**Which of the crystals with the rock-salt structure has the wanted Fermi velocity**

To find which of 9 crystals with the rock-salt structure had a Fermi velocity of 7.97 ×10⁵ m/s (tolerance 0.20 ×10⁵ m/s), I calculated the Fermi velocity candidate by candidate using VASP with vdW-DF-cx.

For every candidate the mean atomic mass was already available, as listed below.

```
candidate  mean atomic mass (u)
VC                        31.48
NbC                       52.46
ScBi                     126.97
CoO                       37.47
InSe                      96.90
TaC                       96.48
BeTe                      68.31
InTe                     121.21
SiSn                      73.40
```

I relied on a trend seen in earlier results for crystals with the rock-salt structure: a higher mean atomic mass mostly came with a higher Fermi velocity. My first pick was SiSn, with a result of 12.70 ×10⁵ m/s. Since the value was too high, I went for VC, with a lower mean atomic mass of 31.48 u. It came out at 4.67 ×10⁵ m/s. The last two points, on a straight line, pointed to a mean atomic mass of about 48.71 u. Among the remaining crystals, NbC with 52.46 u was closest. It gave 7.94 ×10⁵ m/s. That was within the tolerance of the target, so this crystal was the one I was looking for.